Using PBE in VASP, we search for the biaxial strain in the (001) plane that gives Pb3Se2S (Immm) a mean nearest-neighbour distance of 3.057 Å, within 0.002 Å. The choice is limited to -1.2, 0, +1.2 and +2.4 %, because runs were possible only at these settings.

We start at 0 %, which gives 3.047 Å. Up to this point the value was too low. It is known that stretching a crystal usually moves its atoms apart, so the search moved to +1.2 % and obtained 3.058 Å. This meets the target within the tolerance, which ended the search. Exactly 3.057 Å would lie at about +1.09 %, based on interpolation between the runs.